Which of 13 crystals that contain magnesium has a formation energy of −1.521 eV/atom, within 0.100 eV/atom? To answer this, we calculate the formation energy of one candidate after another with PBEsol in VASP.

The volume per atom of each candidate is known from earlier calculations and is listed in the following table.

| candidate | volume per atom (Å³) |
|---|---|
| MgHg2O3 (P3m1) | 15.327 |
| Mg5Zn2Se7 (Immm) | 19.703 |
| MgZn3Cd2O6 (P31m) | 13.209 |
| Na4MgAg (I422) | 28.884 |
| MgCu2SiS4 (Pmn2_1) | 18.307 |
| Mg5HgTe6 (Cm) | 33.589 |
| MgZn3S4 (Pm) | 20.066 |
| Mg2SnO4 (spinel) | 11.280 |
| Mg3Si2GeP6 (P31m) | 21.552 |
| Mg5CdO6 (P-6m2) | 11.987 |
| Mg4Te3Se (Cm) | 31.439 |
| MgZn2S3 (R3m) | 20.298 |
| MgIn2Si2 (P4mm) | 24.863 |

Since earlier results for crystals that contain magnesium show that a larger volume per atom mostly accompanies a higher formation energy, we let the volume per atom guide the choice.

1. Starting with MgCu2SiS4, we obtain −0.748 eV/atom.
2. As the result is too high, we proceed to Mg2SnO4, whose volume per atom of 11.280 Å³ is smaller. The calculation gives −2.352 eV/atom.
3. Joining the last two results by a straight line, we expect the target at a volume per atom of roughly 14.921 Å³. Among the candidates left, MgHg2O3 (15.327 Å³) is nearest, and its result is −1.012 eV/atom.
4. The last two results suggest, on a straight line, a volume per atom of about 13.790 Å³. We therefore calculate MgZn3Cd2O6, whose volume per atom of 13.209 Å³ is the closest remaining, and obtain −1.513 eV/atom.

This meets the requirement, and the search is complete after four runs.